One candidate at a time, SevenNet-0 calculations in SevenNet give the change in volume per atom of 11 point defects in crystals that contain arsenic until one reaches -0.8 %, within 0.1 %.

Candidates and their distance to the site's neighbours, from earlier calculations:

| candidate | crystal structure | defect | mean distance to neighbours (Å) |
|---|---|---|---|
| In3As2P | P3m1 | Si-doped, cell of 24 atoms | 2.5963 |
| Al2In5Sb2As5 | R3m | 25% Si | 2.5948 |
| NbSiAs | P4/nmm | Ge-doped, cell of 24 atoms | 2.6201 |
| Ga3SbAs2 | P3m1 | 16.7% Pb | 2.9617 |
| Ga4InAs5 | I-4 | 25% Be | 2.3092 |
| Al3Ga4As5P2 | R3m | Fe-doped, cell of 42 atoms | 2.2680 |
| GaIn2SbAs2 | P3m1 | Si-doped, cell of 24 atoms | 2.6006 |
| AlIn2SbAs2 | P3m1 | Si-doped, cell of 24 atoms | 2.5976 |
| AlNi4As3 | P-6m2 | Ge-doped, cell of 32 atoms | 2.4031 |
| MnRhAs | P-62m | 16.7% Cu | 2.4865 |
| GaAlAs2 | P-4m2 | P-doped, cell of 32 atoms | 2.4017 |

Among point defects in crystals that contain arsenic, those with a larger distance to the site's neighbours mostly have a larger change in volume per atom, according to earlier results. The choice follows that. A first run on Ga3SbAs2 with 16.7% Pb returns a change in volume per atom of 8.6 %. Too high. A crystal with a smaller distance to the site's neighbours comes next: Ge-doped AlNi4As3, at 2.4031 Å. It gives 0.3 %. Linear estimate from the last two results: a distance to the site's neighbours near 2.3291 Å. Of the remaining candidates, Ga4InAs5 with 25% Be, at 2.3092 Å, comes nearest. Result: -5.8 %. Joining the last two results by a straight line points to a distance to the site's neighbours of roughly 2.3862 Å. P-doped GaAlAs2 lies nearest with 2.4017 Å and yields -0.8 %. That matches -0.8 % within the tolerance, so this is the crystal.